For ScInN2 (P4/mmm), which shear strain between [001] and [110] brings the minimum direct gap to 0.59 eV, within 0.01 eV? Each trial is a PBE calculation in FLEUR. The geometries come from an earlier relaxation with r2SCAN, not from the method used for the values. The available settings are 0, +1.8, +3.6 and +5.4 %. There are no runs at any other setting.

The first run is at 0 % and gives 0.82 eV. We started at one end of the settings and landed too high. So the search continues on the only side left, with +1.8 %, giving 0.77 eV.

Right direction, too short a step. So we go on to +5.4 %, which gives 0.59 eV. This lies within the tolerance of the target, and the search is done.